Using VASP 6.6.1 with r2SCAN, runs at several settings were made to find the strain along [100] under uniaxial stress at which the minimum direct gap of Si3SnC4 (Amm2) is 1.535 eV, within 0.007 eV. Only the settings -1.6, -0.8, 0, +0.8 and +1.6 % were available for the runs.

I started with a run at 0 %, which gives 1.631 eV. As the value so far is too high and one run gives no direction, a second calculation at +0.8 % was carried out, with the result 1.664 eV. A linear estimate from the last two runs puts the target near −2.33 %, so I chose the nearest available setting, −1.6 %, where the result is 1.538 eV. That is within the tolerance, so this run concluded the search.